Selection of a crystal from crystals of three elements by its maximum zone-centre phonon frequency without LO shift

Which of 8 crystals of three elements has a maximum zone-centre phonon frequency without LO shift of 298 cm⁻¹, within 20 cm⁻¹? The maximum zone-centre phonon frequency without LO shift is calculated for one candidate at a time, with PET-OMAD-S in UPET.

Listed below, for each candidate, is the mean nearest-neighbour distance as obtained in earlier calculations.

```
candidate  structure  mean nearest-neighbour distance (Å)
TaNbB2        P4/mmm                                2.288
SrCuO2        P4/mmm                                2.104
Ga2CuIr      Heusler                                2.602
TiTaGe2         R-3m                                2.566
CdTiO3           R-3                                1.945
Ta4GeC3        P-43m                                2.144
Hf2HgN2         P4mm                                2.166
HfGaPd2      Heusler                                2.745
```

In the earlier results for crystals of three elements, the maximum zone-centre phonon frequency without LO shift was mostly lower for crystals whose mean nearest-neighbour distance is larger. This trend guided the order in which candidates were examined. For the first candidate, Ga2CuIr, a value of 184 cm⁻¹ is found. A crystal with a smaller mean nearest-neighbour distance is required, as the last value is too low. TiTaGe2, whose mean nearest-neighbour distance is 2.566 Å, yields 285 cm⁻¹. The target of 298 cm⁻¹ is matched within the tolerance by this crystal, and the search was closed after two runs.